### Matching a set Young's modulus: survey of crystals that contain germanium

Which of 8 crystals that contain germanium has a Young's modulus of 109 GPa, within 9 GPa? Candidates are calculated one by one, using optB88-vdW in SIESTA.

The mean nearest-neighbour distance of each candidate is known from earlier calculations and is listed below.

| candidate | mean nearest-neighbour distance (Å) |
|---|---|
| ZnGeN2 (R-3m) | 2.1157 |
| Sc4GeTe7 (P-3m1) | 2.9068 |
| HfGeN2 (P4/mmm) | 2.2952 |
| GeO2 (P4_2/mnm) | 1.9208 |
| Ge3SnS4 (Pm) | 2.5333 |
| Mg2Ge (antifluorite) | 2.7810 |
| GeSeS (P2/m) | 2.5345 |
| Ge2SeS (R-3m) | 2.7977 |

The selection draws on earlier results for crystals that contain germanium, in which a larger mean nearest-neighbour distance has mostly been accompanied by a lower Young's modulus.

The first calculation, for HfGeN2, yields 220 GPa. Since the value is too high, the search moves to a larger mean nearest-neighbour distance and takes Ge2SeS (2.7977 Å), which yields 103 GPa. This crystal meets the requirement, and no further candidates need checking.